# Finding the pressure that gives TiTaSi2 (Pm) a set lattice parameter c

Question: at which pressure does the lattice parameter c of TiTaSi2 (Pm) reach 7.1229 Å, within 0.0040 Å? Answered with r2SCAN calculations in VASP. Calculations can be done at 0, 2.5, 5 and 7.5 GPa only.

Run 1 at 7.5 GPa yields 7.0321 Å.

Current value: too low. It is known that pressure usually shortens the lattice parameters. This points to 2.5 GPa as the next setting, and it gives 7.0927 Å.

A straight line through the last two runs reaches the target at about 0.0 GPa. Nearest available setting: 0 GPa, giving 7.1211 Å.

This meets the target within the tolerance, and no further runs are needed.